The task: find the biaxial strain in the (0001) plane at which MoP (WC type) has a mean nearest-neighbour distance of 2.4351 Å, to within 0.0005 Å. Each run is a PBEsol calculation in VASP 6.6.1. Keep in mind that runs can be done at -1.5, -1, -0.5 and 0 % and nowhere in between.

Start with 0 %: the result is 2.4390 Å.

The current value is too high. Since stretching a crystal usually moves its atoms apart, we choose -0.5 %, and the result is 2.4352 Å. That is close enough to 2.4351 Å, so we stop.